For SiC (zinc blende), the thickness of a hydrogen-capped film with (110) faces is sought at which the minimum direct gap comes to 1.564 eV (within 0.040 eV). The runs use PBEsol in SIESTA. Relaxation of the structures was done first, with r2SCAN. Runs are possible only at the following settings: 6.2, 9.2, 12.3 and 15.4 Å.

A first run at 9.2 Å yields 1.927 eV. The result exceeds the target. A second run, at 6.2 Å, shows the direction and gives 2.393 eV. The step went in the wrong direction. A run on the other side, at 15.4 Å, yields 1.582 eV. The result is close enough to 1.564 eV, and the search is complete after three runs.